## Solution sheet: pressure and the density of CdPb4Te5 (C2/m)

At which pressure does the density of CdPb4Te5 (C2/m) reach 8.334 g/cm³, within 0.040 g/cm³? Calculations with r2SCAN in VASP 6.6.1 answer this. The available settings are 0, 1.5, 3, 4.5 and 6 GPa, and no others.

Start at 4.5 GPa. The result is 8.527 g/cm³.

So far the value is too high. Since pressure raises the density, we move to 3 GPa. The result is 8.316 g/cm³. This meets the target 8.334 g/cm³. No further runs are needed.